One of 14 crystals of space group P4/nmm that contain sulfur is wanted with an effective hole mass of 0.256 mₑ, within 0.050 mₑ. Candidates are calculated one at a time with PBEsol, using VASP 6.6.1. Each candidate's band gap has been calculated before, and those values are collected below.

```
candidate  band gap (eV)
CsKS               2.353
RbKS               2.159
NaCuS              0.353
RbNaS              2.342
LaCuSO             1.573
ZrSO               0.598
RbLiS              2.863
CsNaS              2.527
BaCuSF             1.504
SrAgSCl            1.248
SrAgSF             1.220
NaLaSO             3.157
BaAuSF             0.506
BaAgSF             1.474
```

Past results for crystals of space group P4/nmm that contain sulfur suggest that a larger band gap mostly comes with a larger effective hole mass. The search leans on that tendency when picking candidates.

1. The first candidate is CsNaS, and its effective hole mass comes out at 1.235 mₑ.
2. That is too high, so the next candidate should have a smaller band gap: NaCuS, with 0.353 eV. It gives 0.283 mₑ.

With that, the target of 0.256 mₑ is met within the tolerance, and the search has found its crystal after two runs.